The search covers 9 crystals that contain calcium, with a target bulk modulus of 43.7 GPa and a tolerance of 4.0 GPa. Calculations are made with PBE in VASP, one candidate at a time. For each candidate, the formation energy from previous calculations is shown in the table below.

```
candidate            formation energy (eV/atom)
BaCaHf2O6 (Pmm2)                          -3.35
CaLi2Ag3 (P-3m1)                          -0.23
Cs2CaZnBr6 (Fm-3m)                        -1.67
Na2CaIN (P4/mmm)                          -0.62
Ca2ZrHfS6 (R3)                            -1.72
Ca3GeP (Pm-3m)                            -0.59
Ca2GeO4 (Pbam)                            -2.45
Ca2ZnCdSe4 (P4/mmm)                       -1.16
CaTiSO2 (P4/mmm)                          -2.47
```

In choosing among the candidates, use is made of the observation that, for crystals that contain calcium, a higher formation energy mostly goes with a lower bulk modulus.

For Ca2ZrHfS6, the first candidate, the bulk modulus comes out as 67.5 GPa. This is too high, so a crystal with a higher formation energy is taken next: Ca2ZnCdSe4, with -1.16 eV/atom. It gives 52.6 GPa. A straight line through the last two points meets the target at a formation energy of about -0.83 eV/atom. The nearest remaining crystal is Na2CaIN (-0.62 eV/atom), which gives 32.2 GPa. For the target of 43.7 GPa, the search was concluded without a result. It is inferred from the computed values and the search rule that a formation energy between -1.16 eV/atom and -0.62 eV/atom would be needed. No untried candidate is found in that window. The closest computed value, 52.6 GPa, belongs to Ca2ZnCdSe4.